# Finding the biaxial strain in the (0001) plane at which YCuO2 (P6_3/mmc) attains a target in-plane stress

Calculations with the unnamed code at the r2SCAN level were used to find the biaxial strain in the (0001) plane for which the in-plane stress of YCuO2 (P6_3/mmc) lies within 0.20 GPa of 1.97 GPa. Only a fixed set of settings could be run, namely -1, -0.5, +0.5 and +1 %.

A first run at -1 % resulted in -2.05 GPa. The last result was too low, and because more stretching needs more tensile stress, the following run used -0.5 %. It returned -1.01 GPa.

From a straight line through the previous two runs, I estimated about +0.93 %. The nearest setting available was +1 %, where the value came out as 1.94 GPa. With this value inside the tolerance, I ended the search, having made three runs.